To find the biaxial strain in the (0001) plane that brings the mean nearest-neighbour distance of GdInN2 (R-3m) to 2.4640 Å within 0.0020 Å, a series of PET-OMat-S calculations was run in UPET. Calculations are, however, available only at 0, +1, +2 and +3 %, so the answer must be drawn from these settings alone.

The calculation at 0 % returns 2.4215 Å.

It is known that stretching a crystal usually moves its atoms apart. As the result obtained so far is too low, the search moves accordingly to +1 %, where the value is 2.4354 Å.

Taking the last two results to lie on a straight line gives an estimate of about +3.1 %, and the run is made at the nearest available setting, +3 %. It gives 2.4628 Å.

This falls within the tolerance, and the search concludes after three runs.